The aim is to find, among 8 crystals that contain tin, a crystal whose minimum direct gap is 2.1 eV to within 0.1 eV. The minimum direct gap was computed with r2SCANh in VASP, one candidate at a time. We did not relax the structures again. They had already been relaxed with PBE. We list below the mean atomic mass of all candidates, which is known beforehand.

\begin{tabular}{lrr}
\hline
candidate & structure & mean atomic mass (u) \\
\hline
Cs2SnI5Cl & I4mm & 117.16 \\
GeSnO3 & Amm2 & 47.87 \\
Si2Ge2Sn & R3m & 64.03 \\
Ca2HfSnO6 & Amm2 & 47.34 \\
SnO2 & P4\_2/mnm & 50.24 \\
ZnSnSb2 & I-42d & 106.90 \\
CeCuSnH & P-3m1 & 80.85 \\
Zn2HgSn3P6 & P-4m2 & 72.78 \\
\hline
\end{tabular}

In earlier results for crystals that contain tin, the mean atomic mass and the minimum direct gap mostly move in opposite directions, so that a higher mean atomic mass goes with a smaller minimum direct gap. We use this to pick candidates.

For the first candidate, CeCuSnH, the calculation yields a minimum direct gap of 0.6 eV.

Too low a value calls for a lower mean atomic mass. The next candidate is SnO2, at 50.24 u, and it gives 2.1 eV.

With this result, the crystal is identified after two runs.